Calculations in MACE 0.3.16 with MACE-MPA-0 give the elastic constant C11 of one candidate at a time. The search covers 11 crystals that contain gallium. The target is 361.3 GPa, within 10.0 GPa.

We start from earlier calculations. They give the following formation energy for the candidates.

```
candidate                 formation energy (eV/atom)
YGaO3 (cubic perovskite)                       −2.58
TiAl2GaO6 (R3)                                 −2.78
Cs2GaAgCl6 (P-3m1)                             −1.48
LiMg2Ga (Heusler)                              −0.18
GaIn3As4 (P3m1)                                −0.26
GaInSb2 (R3m)                                  −0.13
GaP (zinc blende)                              −0.43
Ca2GaAuO4 (P4/mmm)                             −1.83
GaIn4As5 (R3m)                                 −0.25
LaGa5Co (P4/mmm)                               −0.45
AlGaIr2 (P4/mmm)                               −0.68
```

Earlier results for crystals that contain gallium show a trend. Those with a higher formation energy mostly have a lower elastic constant C11. This guides the choice. The first candidate is GaIn4As5. Its elastic constant C11 comes out at 87.5 GPa. This falls short. A lower formation energy should help, so YGaO3 is tried. Its formation energy is −2.58 eV/atom, its result 318.2 GPa. Below target, so the search turns to a lower formation energy. TiAl2GaO6 has −2.78 eV/atom and gives 357.2 GPa. Close enough. This is the crystal with a result near 361.3 GPa, and no more candidates are needed.